Which of these 12 crystals that contain magnesium comes to a minimum direct gap of 2.59 eV within 0.20 eV? Candidates are taken one at a time, with G0W0@LDA calculations in ABINIT. The crystal structures had been relaxed beforehand with PBE. Each candidate's mean atomic mass is already on hand and is given in the table below.

```
candidate         structure  mean atomic mass (u)
Mg2TeS               P4/mmm                    52
MgZnO2                 P3m1                    30
Mg2PBr                 P3m1                    40
NaMgF3     cubic perovskite                    21
MgTe              NiAs type                    76
BaMg2P2               P-3m1                    50
CaMg2Sb2              P-3m1                    66
MgO               rock salt                    20
MgO                wurtzite                    20
Mg2SeS                 P3m1                    40
MgS2                   R-3m                    29
MgTe               wurtzite                    76
```

Earlier results for crystals that contain magnesium show that those with a higher mean atomic mass mostly have a smaller minimum direct gap, which guides the choice here.

First up is Mg2TeS, which gives 2.26 eV. As the result is below the target, the next candidate should have a lower mean atomic mass. Mg2PBr, at 40 u, comes out at 2.84 eV. Too high. Moving to a higher mean atomic mass, we try BaMg2P2 (50 u), which gives 2.58 eV. This crystal meets the target of 2.59 eV, so no further candidates need checking.